### The biaxial strain in the (001) plane at which TiNbCo6 (P4/mmm) reaches a given in-plane stress

At what biaxial strain in the (001) plane does the in-plane stress of TiNbCo6 (P4/mmm) come to -2.8 GPa, within 0.5 GPa? This is answered by calculations with PBEsol, carried out in VASP. Within this data set, results can only be looked up at -1.5, -0.75, +0.75 and +1.5 %.

The search starts at -1.5 %, where the result is -5.6 GPa. At this point the value is too low. The search continues on the side given by the fact that more stretching needs more tensile stress, which leads to -0.75 % and a result of -2.7 GPa. Since this falls within the tolerance, the search is complete.